At what share of Sr replaced by Ba does Sr6SnPbO2 (P4/mmm) get a mean nearest-neighbour distance of 2.9045 Å, within 0.0090 Å? Calculations with LDA in GPAW answer that. The available runs are at 0, 33.3, 50, 83.3 and 100 %, and computing at any other setting was not possible.

A first run at 33.3 % yields 2.7818 Å. To see which way to go from a value that is too low, a second run at 0 % is needed. It gives 2.7290 Å.

Since the result got worse, the next try is on the opposite side, at 83.3 %, with 2.8410 Å. Still short of the target after a step the right way, so the run goes on to 100 %. It gives 2.9022 Å. That is within tolerance of the target, so the search stops here.